We look for a band gap of 1.3 eV, within 0.1 eV, among 10 crystals of space group Pnnm. Each candidate gets its own r2SCAN+rVV10 calculation in VASP 6.6.1. The table lists the volume per atom of each candidate from earlier calculations.

\begin{tabular}{lr}
\hline
candidate & volume per atom (Å³) \\
\hline
RuP2 & 14.479 \\
FeSe2 & 16.305 \\
RuAs2 & 16.754 \\
FeTe2 & 20.944 \\
WSb2 & 22.714 \\
RuSb2 & 21.325 \\
NiAs2 & 16.125 \\
FeS2 & 13.368 \\
Mg2C3 & 12.395 \\
RuSe2 & 18.280 \\
\hline
\end{tabular}

Among crystals of space group Pnnm, those with a larger volume per atom mostly have a smaller band gap. We use this trend to choose the next candidate.

The first candidate is Mg2C3. Its band gap comes out at 1.9 eV. Above target. We move to a larger volume per atom and calculate NiAs2, at 16.125 Å³. This gives 0.0 eV. Drawing a straight line through the last two points gives a volume per atom near 13.573 Å³. FeS2, at 13.368 Å³, is the nearest remaining choice. It yields 1.3 eV. This crystal meets the target. No further candidates are needed.